The question here is at which share of Mo replaced by Cr the mean nearest-neighbour distance of WMoN2 (R3) comes to 2.0766 Å, to within 0.0080 Å. Calculations with PBEsol in the unnamed code are used to find it. Calculations can be run only at the settings 0, 33.3, 66.7 and 100 %.

Our starting point is 33.3 %. There the result is 2.1120 Å.

The result exceeds the target, and we do not yet know which way to go. So we try 0 %, where the value is 2.1594 Å.

A linear estimate from the last two runs points to about 58 %. The nearest setting we can use is 66.7 %, and it gives 2.1009 Å.

If we draw a straight line through the last two results, it meets the target near 94 %. We therefore run at 100 %, the closest available setting, and obtain 2.0587 Å.

Since the neighbouring settings 66.7 % and 100 % give results on either side of the target of 2.0766 Å, and both fall outside the tolerance, the search cannot succeed with the settings available. The nearer result belongs to 100 %, at 2.0587 Å. Linear interpolation between the two suggests a setting of about 86 %.